At what biaxial strain in the (001) plane is the mean nearest-neighbour distance of Ba2TiTaO6 (P4/mmm) equal to 2.169 Å, within 0.002 Å? We settle this with SevenNet-l3i5 calculations in SevenNet. In this set of calculations, runs are possible at -3, -2, -1 and 0 % and nowhere in between.

A first run at 0 % comes out at 2.188 Å. We are too high at the moment. Recall that stretching a crystal usually moves its atoms apart. Following that, we try −1 % next, which gives 2.179 Å. The last two runs, joined by a straight line, point to roughly −2.1 %. We take −2 %, the nearest option, which gives 2.169 Å. This is within the tolerance, and no further runs are needed.